This experiment determines, with PBEsol in the unnamed plane-wave code, the pressure at which Al4GaAsP4 (R3m) has a volume per atom within 0.07 Å³ of 19.41 Å³. Calculations can be carried out at the following settings only: 0, 2, 4, 6 and 8 GPa.

Run 1, at 0 GPa, gives 20.85 Å³. The current result is too high. It is known that pressure lowers the volume per atom, so the search moves to 2 GPa, where the value is 20.38 Å³.

On a linear estimate the target lies at about 6.1 GPa. Of the settings available, 6 GPa is nearest. It gives 19.58 Å³. Not far enough yet. The next setting, 8 GPa, lies further in the same direction and returns 19.23 Å³. The search ends without a match. Settings 6 GPa and 8 GPa are adjacent, and their results bracket the target of 19.41 Å³, yet both fall outside the tolerance. The closest is 6 GPa, giving 19.58 Å³. Linear interpolation between them places the target at about 7.0 GPa.